**Finding the biaxial strain in the (100) plane at which TiPd (Pmma) attains a chosen Fermi velocity**

At what biaxial strain in the (100) plane does TiPd (Pmma) reach a Fermi velocity of 3.39 ×10⁵ m/s, within 0.02 ×10⁵ m/s? I addressed this with a series of r2SCAN+rVV10 calculations in VASP 6.6.1. I took the crystal structures from earlier relaxations performed with r2SCAN. Calculations can be carried out only at the following settings: -1.2, 0, +1.2 and +2.4 %.

The initial calculation at 0 % resulted in 3.23 ×10⁵ m/s. With the result below the target and no direction yet known, I tried +2.4 % next, which gave 3.04 ×10⁵ m/s. A linear estimate from the last two runs places the target near −2.0 %. I therefore ran at −1.2 %, the closest setting available, and obtained 3.39 ×10⁵ m/s. The result agrees with the target within the tolerance, and the search was complete after three runs.

The complete sequence of runs described above is listed in the following table.

| strain (%) | mean Fermi velocity (×10⁵ m/s) |
|---|---|
| 0 | 3.23 |
| 2.4 | 3.04 |
| −1.2 | 3.39 |